Question: which of 12 crystals that contain aluminium has a band gap of 1.32 eV, within 0.10 eV? We calculate the band gap one candidate at a time, using PBEsol in the unnamed code.

We already have mean nearest-neighbour distances for all candidates from earlier calculations. They are listed below.

| candidate | mean nearest-neighbour distance (Å) |
|---|---|
| Zr3Hf2AlN6 (C2) | 2.1529 |
| TaAlO4 (C2/m) | 1.8657 |
| TiAl3Ni2 (P-3m1) | 2.4893 |
| BaTiAl2O6 (R32) | 1.9197 |
| AlCo2Si2 (P-3m1) | 2.2714 |
| Y3AlN4 (R-3m) | 2.3201 |
| GaAlAs2 (P4/mmm) | 2.6356 |
| LaY3Al4O12 (Im-3m) | 2.0008 |
| NbAlCO (P3m1) | 1.9494 |
| Sr4AlGa3Si4H4 (P3m1) | 2.1006 |
| Sc7AlN8 (Fmm2) | 2.0640 |
| TiAlIrRu (P4mm) | 2.5998 |

We pick candidates using earlier results for crystals that contain aluminium. In that group, a larger mean nearest-neighbour distance mostly means a smaller band gap.

For AlCo2Si2, the first candidate, we get 0.00 eV. Since the value is too low, we look for a smaller mean nearest-neighbour distance. NbAlCO has 1.9494 Å. It gives 0.00 eV. This is too low. So we pick a crystal with a smaller mean nearest-neighbour distance: TaAlO4, at 1.8657 Å. It gives 4.13 eV. From a linear estimate, the target sits at a mean nearest-neighbour distance of about 1.9226 Å. BaTiAl2O6 (1.9197 Å) is the closest candidate left. We get 1.61 eV. Status: finished, no crystal found. From the results and the search rule, the wanted crystal would need a mean nearest-neighbour distance from 1.9197 Å to 1.9494 Å. No remaining candidate has a mean nearest-neighbour distance in that span. The closest value was the one for BaTiAl2O6, at 1.61 eV.